**Dependence of the lattice parameter b of Ta2O5 (C2/c) on pressure**

Calculations with vdW-DF-cx in SIESTA are used to locate the pressure at which the lattice parameter b of Ta2O5 (C2/c) equals 4.811 Å to within 0.003 Å. Runs are available only at 0, 2, 4 and 6 GPa.

Run 1 at 0 GPa: 4.854 Å.
The result so far is too high. Since pressure usually shortens the lattice parameters, the next run uses 4 GPa, which gives 4.809 Å.
The search is complete after two runs, since this value is within the tolerance.
Linear interpolation between the runs places the exact value of 4.811 Å at about 3.82 GPa.